This search looks for the pressure that gives GaAlP2 (P-4m2) a density of 3.24 g/cm³, within 0.01 g/cm³. All runs use PBEsol in ABINIT. The available settings are 0, 1.5, 3 and 4.5 GPa. No others can be run.

Starting point: 3 GPa. Result: 3.35 g/cm³. The value so far is too high. It is known that pressure raises the density. So the next setting is 0 GPa. It gives 3.24 g/cm³. The value is within the tolerance. The target was 3.24 g/cm³. Runs made: two runs.